### Finding the volume per atom that gives PbS2 (fluorite) a chosen pressure

We look for the volume per atom that gives PbS2 (fluorite) a pressure of 0.0 GPa, to within 0.3 GPa. Each run is a PBE calculation in the unnamed code. For this search, the available settings are 22.788, 22.819, 24.956, 25.476, 25.522, 26.074 and 26.515 Å³. Values in between cannot be calculated.

The first run, at 22.819 Å³, gives 8.0 GPa. Here the result is too high. It is known that a smaller volume means a higher pressure. Following this, we try 25.476 Å³. It yields 1.0 GPa. Next comes a linear estimate. The last two runs point to about 25.856 Å³. At 26.074 Å³, the closest setting, the result is 0.0 GPa. Close enough. The target of 0.0 GPa is reached, and the search ends after three runs.